The task is to find which of 9 films with (111) faces has a work function of 3.969 eV, to within 0.040 eV. We work through the candidates one by one. The calculations use PBE in Quantum ESPRESSO 7.5. We already have the mean nearest-neighbour distance for each candidate from earlier calculations. Here they are.

\begin{tabular}{lrrr}
\hline
candidate & crystal structure & film & mean nearest-neighbour distance (Å) \\
\hline
Tl(111) & bcc & 12.6 Å & 3.378 \\
Sn(111) & fcc & 5.6 Å & 3.240 \\
In2Pt(111) & antifluorite & 14.9 Å & 2.792 \\
In(111) & bcc & 18.7 Å & 3.223 \\
Ag3Au(111) & Cu3Au type & 4.8 Å & 2.930 \\
Nb2Co3Ir3(111) & – & 9 Å, Co at the surface & 2.563 \\
Pd(111) & fcc & 9.1 Å & 2.785 \\
NbIr3(111) & Cu3Au type & 4.5 Å & 2.613 \\
Nb2In5(111) & – & 8 Å, Nb at the surface & 2.943 \\
\hline
\end{tabular}

Among films with (111) faces, a larger mean nearest-neighbour distance mostly goes with a smaller work function. This is known from earlier results. It guided my choice. Our first candidate is In2Pt(111), with a calculated work function of 4.081 eV. This is too high. So we pick a crystal with a larger mean nearest-neighbour distance: Ag3Au(111), with 2.930 Å. It gives 4.822 eV. The result for Ag3Au(111) moved away from the target. This goes against the rule of thumb. So mean nearest-neighbour distance is not all that counts. We continue the search. Since the result is too high, we look for a larger mean nearest-neighbour distance. Tl(111) has 3.378 Å. Its result is 3.618 eV. A straight line through the last two results puts the target at a mean nearest-neighbour distance of about 3.247 Å. Of the crystals left, Sn(111) comes closest, at 3.240 Å. It gives 3.968 eV. That matches the target of 3.969 eV within the tolerance. The search ends with this crystal.